## Searching crystals with the wurtzite structure for a wanted band gap

The question was which of these 10 crystals with the wurtzite structure has a band gap of 1.78 eV, give or take 0.07 eV. I ran the candidates one by one with rev-vdW-DF2 in VASP. Earlier calculations give the formation energy for each candidate:

| candidate | formation energy (eV/atom) |
|---|---|
| GeS | -0.193 |
| PbO | -1.073 |
| GaN | -0.601 |
| SnO | -1.029 |
| AlN | -1.597 |
| BS | 0.367 |
| HgS | -0.172 |
| CuO | -0.566 |
| AsS | 0.299 |
| HgBr | -0.234 |

I chose by formation energy. In earlier results for crystals with the wurtzite structure, crystals with a higher formation energy mostly have a smaller band gap.

1. The first candidate was BS. Its band gap came out at 0.00 eV.
2. That falls short. A crystal with a lower formation energy should help, so I ran CuO, whose formation energy is -0.566 eV/atom. It gave 0.00 eV.
3. The result was below the target. So I went to a lower formation energy and chose AlN (-1.597 eV/atom). That gave 4.19 eV.
4. A straight line through the two latest results hits the target at a formation energy of about -1.004 eV/atom. The best match left is SnO, at -1.029 eV/atom, and it gave 1.20 eV.
5. A linear estimate from the last two results points to a formation energy near -1.139 eV/atom. The closest remaining candidate is PbO (-1.073 eV/atom). The result was 1.76 eV.

This one fits, so I stopped here.